We look for a volume per atom of 30.327 Å³, within 0.800 Å³, among 11 crystals of three elements. Each candidate is calculated in turn with PBE in VASP 6.6.1. The table below gives the known mean atomic mass of each candidate.

| candidate | structure | mean atomic mass (u) |
|---|---|---|
| In4CdCo | I4/mcm | 105.10 |
| ZrSi3C4 | P3m1 | 27.94 |
| PrCr4C4 | P4_2/n | 44.10 |
| AlB5N6 | P31m | 13.76 |
| Rb7CrP4 | Pmn2_1 | 64.51 |
| SrMg2Co9 | P6_3/mmc | 55.55 |
| LiZnAs | half-Heusler | 49.08 |
| Cd2SbI | P4/mmm | 118.37 |
| Cr3GeC | Cmcm | 48.13 |
| LuAlO3 | P3m1 | 49.99 |
| Al3Ga2Sb5 | R3m | 82.92 |

To choose among the candidates, we use what earlier results show for crystals of three elements: a higher mean atomic mass mostly comes with a larger volume per atom.

First calculated: AlB5N6, giving 6.652 Å³. That is below the target, so the next candidate has a higher mean atomic mass: Al3Ga2Sb5, at 82.92 u. It gives 30.159 Å³. This crystal is the one that was looked for, so the search stops here.